Finding the biaxial strain in the (001) plane that gives Na2S (antifluorite) a target maximum zone-centre phonon frequency without LO shift

The goal is the biaxial strain in the (001) plane that brings the maximum zone-centre phonon frequency without LO shift of Na2S (antifluorite) to 235.94 cm⁻¹, within 1.00 cm⁻¹. We calculate with r2SCAN in VASP. The data set contains runs at -1.6, -0.8, 0, +0.8 and +1.6 % only.

The search begins at 0 %, which gives 228.41 cm⁻¹. Since the value is too low and one run gives no direction, the next run goes to -0.8 %. It returns 228.91 cm⁻¹.

The result approaches the target but stops short, so we push on to -1.6 % and get 236.53 cm⁻¹. This value falls within the tolerance of the target, so the search ends here after three runs. By interpolation, the value would be exactly 235.94 cm⁻¹ at about -1.538 %.

Here, in chronological order, are all the runs covered above.

| strain (%) | max. phonon at Γ, no LO shift (cm⁻¹) |
|---|---|
| 0 | 228.41 |
| -0.8 | 228.91 |
| -1.6 | 236.53 |